To find which of 12 crystals of four elements reaches a maximum zone-centre phonon frequency without LO shift of 525.9 cm⁻¹ to within 20.0 cm⁻¹, candidates were calculated in turn using SevenNet-l3i5 as implemented in SevenNet.

Earlier calculations give the mean nearest-neighbour distance for each candidate, as shown below.

| candidate | structure | mean nearest-neighbour distance (Å) |
|---|---|---|
| KYTi2O6 | Amm2 | 2.02 |
| Mg3Si2GeP6 | C2 | 2.34 |
| Ti2WMoC4 | C2/m | 2.17 |
| LuYZrTa | Pmm2 | 3.10 |
| SrTi2SnO6 | P4mm | 1.99 |
| Ga2CdSiO6 | P-6m2 | 1.89 |
| Hf2TiN2O | I4/mmm | 2.20 |
| TiTaMoSi6 | P2 | 2.54 |
| Ga2Sb2P3Cl3 | Pmm2 | 2.42 |
| KSn2BiO6 | Amm2 | 2.15 |
| Zr2HfTaMo2 | Imm2 | 2.86 |
| Sr2PtSeO6 | C2/m | 1.99 |

Earlier results for crystals of four elements show that those with a larger mean nearest-neighbour distance mostly have a lower maximum zone-centre phonon frequency without LO shift, and this trend guided the choice.

For LuYZrTa, the first crystal calculated, the maximum zone-centre phonon frequency without LO shift is 140.7 cm⁻¹. This is too low, so a crystal with a smaller mean nearest-neighbour distance is taken next: TiTaMoSi6, with a mean nearest-neighbour distance of 2.54 Å. It gives 398.1 cm⁻¹. Drawing a straight line through the last two points suggests a mean nearest-neighbour distance of roughly 2.26 Å, and Hf2TiN2O, at 2.20 Å, is the closest candidate left. Its value is 524.6 cm⁻¹. Hf2TiN2O meets the target with 524.6 cm⁻¹, after three runs.